Tuning the transverse strain of GePb4C3 (Amm2) by strain along [001] under uniaxial stress

Goal: a transverse strain of -0.34 % for GePb4C3 (Amm2), within 0.07 %, set by strain along [001] under uniaxial stress. All runs are PBEsol calculations in VASP 6.6.1. Only the following settings are available for runs: -2, -1, +1 and +2 %.

The first run, at -2 %, gives 0.70 %. The value is too high. Since a crystal that is stretched in one direction usually shrinks across it, the next run uses +1 %, which gives -0.33 %. This is close enough to -0.34 %. The search is complete.